Calculations with vdW-DF-cx in SIESTA 5.4.2 are used to find, among 10 crystals of space group C222, one whose lattice parameter c is 6.45 Å within 0.03 Å. Candidates are taken one at a time.

The mean atomic mass of each candidate is already known and is listed below.

| candidate | mean atomic mass (u) |
|---|---|
| NiAgSn8 | 111.6 |
| Si2GeO6 | 25.0 |
| NiCuSn8 | 107.2 |
| CoNiSn8 | 106.7 |
| Ti2GeO6 | 29.4 |
| CoAgSn8 | 111.6 |
| Zn5TeSeS3 | 63.0 |
| TiGe2O6 | 32.1 |
| CoAuSn8 | 120.6 |
| NiAuSn8 | 120.5 |

Previous work on crystals of space group C222 shows that a higher mean atomic mass usually goes with a larger lattice parameter c. Within crystals of space group C222, this serves as a guide when choosing which candidate to calculate. The first calculation, for Zn5TeSeS3, yields 5.64 Å. Since the result falls short of the target, CoAuSn8 is chosen next for its higher mean atomic mass of 120.6 u. Its value is 6.44 Å. The search therefore ends here, after two runs, with this crystal as the answer.